We looked for a crystal with an ionisation energy of 5.361 eV, within 0.020 eV, among 9 films that contain arsenic. Each candidate was calculated in turn with PBE in CP2K. All structures used here had first been relaxed with PBEsol. Earlier calculations had already given the band gap for every candidate. These values are collected below.

```
candidate	crystal structure	film	band gap (eV)
Al4GaAs5(100)	I-4	18.0 Å	0.7
AlGa3As2P2(010)	Cm	3.9 Å	1.8
Ga3SbAs2(11-20)	P3m1	4.1 Å	1.3
Al2GaAsP2(010)	Imm2	17.6 Å	1.0
AlAuAsBr(010)	Cc	22.8 Å	1.7
GaInAs2(11-20)	R3m	8.3 Å	1.1
GaAlAs2(11-20)	P3m1	8.0 Å	1.6
Al2InAs3(11-20)	P3m1	8.2 Å	1.2
Al4GaSbAs4(11-20)	R3m	4.1 Å	1.7
```

The selection was guided by earlier results for films that contain arsenic, in which the ionisation energy was mostly higher where the band gap was larger. A first calculation, for Al2InAs3(11-20), gave an ionisation energy of 5.249 eV. Since the result was too low, the search moved to Ga3SbAs2(11-20), a crystal with a larger band gap of 1.3 eV. Its value was 5.054 eV. For Ga3SbAs2(11-20), the value moved away from the target rather than toward it. This showed that the band gap did not decide everything, and the search was continued. As the value was below the target, AlGa3As2P2(010) was calculated next, having a larger band gap, 1.8 eV. It gave 5.582 eV. By a linear estimate through the last two results, the target lay at a band gap of about 1.6 eV. Of those not yet calculated, GaAlAs2(11-20), at 1.6 eV, came closest. It gave 5.375 eV. It was thus the crystal that had been looked for, with a result matching the target of 5.361 eV.